Which of 9 crystals that contain mercury has a band gap of 1.589 eV, within 0.060 eV? The band gap is calculated for one candidate at a time with PBE in VASP 6.6.1. Previous calculations supply the following values of formation energy:

```
candidate	formation energy (eV/atom)
Mn6ZnHgCN (P4mm)	-0.085
Cd2Hg2SeS3 (Amm2)	-0.378
CdHgSeS (P222)	-0.388
CdHgSb2S4Cl2 (Pmn2_1)	-0.462
ZnCu4HgSi2Se8 (C2)	-0.332
Zn2Cd2HgSe4S (Cm)	-0.561
Cd2Hg2SeS3 (P3m1)	-0.373
Be3HgO4 (I-42m)	-1.854
MgZn2HgTe4 (Cm)	-0.471
```

The choice of candidate follows a pattern seen earlier for crystals that contain mercury. Where the formation energy is higher, the band gap is mostly smaller. We begin with ZnCu4HgSi2Se8. Its band gap comes out as 0.254 eV. This is too low, so a crystal with a lower formation energy is next: Be3HgO4, with -1.854 eV/atom. It gives 1.619 eV. That settles the search: this crystal is the one wanted.